What pressure brings the lattice parameter c of GaAlAs2 (P-4m2) to 5.6758 Å? We accept anything within 0.0040 Å and find it with PET-OMat-S calculations in UPET. Keep in mind that runs are possible only at 0, 1, 2 and 3 GPa, and at no other setting.

Starting at 0 GPa, we get 5.7327 Å.

The value so far is too high. We know that pressure usually shortens the lattice parameters, so the next setting should be on the side this points to. That is 1 GPa, and it gives 5.7033 Å.

The linear estimate from the last two runs is about 1.9 GPa. We take 2 GPa, the nearest setting we have, which gives 5.6760 Å.

That is within the tolerance of the target, so the search ends here.

Laid out in order, the runs look like this.

```json
[
  {"pressure (GPa)": 0, "c (Å)": 5.7327},
  {"pressure (GPa)": 1, "c (Å)": 5.7033},
  {"pressure (GPa)": 2, "c (Å)": 5.6760}
]
```